Finding the biaxial strain in the (001) plane that gives SiSn (Cm) a target volume per atom

The target here is a volume per atom of 30.01 Å³ for SiSn (Cm), accepted within 0.03 Å³. Runs at different values of the biaxial strain in the (001) plane are calculated with PET-OMat-S in UPET 0.3.1 until one meets it. No run can be made at settings other than -1.5, -1, -0.5 and 0 %.

The search starts at 0 %, where the result is 30.41 Å³. The current result is too high. Since stretching a crystal usually gives it more volume, the next setting is chosen on the side that corrects this, which is −0.5 %. It gives 30.21 Å³. From the last two runs, a linear estimate puts the target at about −1.00 %. The run is made at −1 %, the nearest available setting, and gives 30.01 Å³. That is close enough to the target of 30.01 Å³, and the search stops after three runs.

The table below lists every run described above, in the order in which it was made.

<table>
<tr><th>strain (%)</th><th>volume per atom (Å³)</th></tr>
<tr><td>0</td><td>30.41</td></tr>
<tr><td>−0.5</td><td>30.21</td></tr>
<tr><td>−1</td><td>30.01</td></tr>
</table>